The task: among 10 crystals that contain oxygen, find one with a minimum direct gap of 1.20 eV, give or take 0.20 eV. Each candidate is calculated separately with PBE+D3(BJ), using ABINIT 10.8.3. A relaxation with PBEsol provided the crystal structures for these calculations.

Each candidate's mean atomic mass is known in advance and listed here.

\begin{tabular}{lr}
\hline
candidate & mean atomic mass (u) \\
\hline
K2SnPbO3 (C2) & 65 \\
ZnO (zinc blende) & 41 \\
Li2Sn2O5 (Ccc2) & 37 \\
Li8PbO6 (R-3) & 24 \\
LaClO (P4/nmm) & 63 \\
SiO2 (rutile) & 20 \\
Al2O3 (C2/m) & 20 \\
Li5BiO (F-43m) & 37 \\
Al2O3 (R-3) & 20 \\
SiO2 (fluorite) & 20 \\
\hline
\end{tabular}

To choose the next candidate, we use a trend from earlier results for crystals that contain oxygen: where the mean atomic mass is higher, the minimum direct gap is mostly smaller.

Our first calculation is for Al2O3 (C2/m), and it gives a minimum direct gap of 4.98 eV. Since the result exceeds the target, the next candidate has a higher mean atomic mass. This is LaClO (63 u), which gives 4.04 eV. Too high a result points to a higher mean atomic mass, and K2SnPbO3, at 65 u, is calculated next, yielding 1.25 eV. So this crystal is the one we were looking for.